revTPSS calculations in VASP 6.6.1 are used to find at which strain along [110] under uniaxial stress the volume per atom of Ge2Sn3 (P4/mbm) equals 23.17 Å³, within 0.01 Å³. The accessible settings are limited to -0.5, 0, +0.5 and +1 %, and no intermediate values can be run.

Starting at 0 %, the result is 23.14 Å³.

It is known that stretching a crystal usually gives it more volume. With the current value too low, the search moves to +0.5 %, and the run returns 23.17 Å³.

Here the result falls within the tolerance, which concludes the search.